Search among 13 crystals that contain phosphorus for a minimum direct gap of 0.32 eV within 0.07 eV, calculating one candidate at a time with LDA in CP2K. All structures had been relaxed with PBEsol before these calculations.

The candidates, with mean atomic mass as already known:

| candidate | structure | mean atomic mass (u) |
|---|---|---|
| AlGa3As3P | R3m | 61.5 |
| B4As2PN | R3m | 29.8 |
| AlGa3As2P2 | R3m | 56.0 |
| B4PN3 | Cm | 14.5 |
| Ga5As4P | R3m | 67.9 |
| Ga5As2P3 | R3m | 59.1 |
| Ga2AsP | C2/m | 61.3 |
| Al3In2P5 | R3m | 46.5 |
| Ga5SbAs2P2 | Cm | 68.2 |
| AlGa5As3P3 | Cm | 57.8 |
| Al2Ga2InP5 | I-4m2 | 46.3 |
| Na4Mn4As3P | P4mm | 47.3 |
| Zn2GaPN4 | I-4 | 35.9 |

For crystals that contain phosphorus, earlier results link a higher mean atomic mass mostly to a smaller minimum direct gap, which guides the next choice. Beginning with AlGa3As2P2, the result is 0.99 eV. This is too high, so a crystal with a higher mean atomic mass is taken next: Ga5SbAs2P2, whose mean atomic mass is 68.2 u. It gives 0.34 eV. This crystal meets the target of 0.32 eV within tolerance. Search ends.